This section asks what thickness of a film with (11-20) faces brings the ionisation energy of GaAlP2 (P3m1) to 5.71 eV. A tolerance of 0.01 eV applies, and the calculations use PBEsol in VASP. No settings other than 3.8, 5.8, 7.7 and 9.6 Å can be run.

The initial run is made at 5.8 Å and gives 5.73 eV.

Since the value is too high and one run gives no trend, a further run follows at 3.8 Å. It gives 5.90 eV.

The value went in the wrong direction. The next run, at 9.6 Å, lies on the other side and gives 5.63 eV.

The target is enclosed by the runs at 5.8 Å and 9.6 Å. The setting 7.7 Å lies between these and is tried next. It yields 5.71 eV.

This result is within the tolerance. No further run is needed.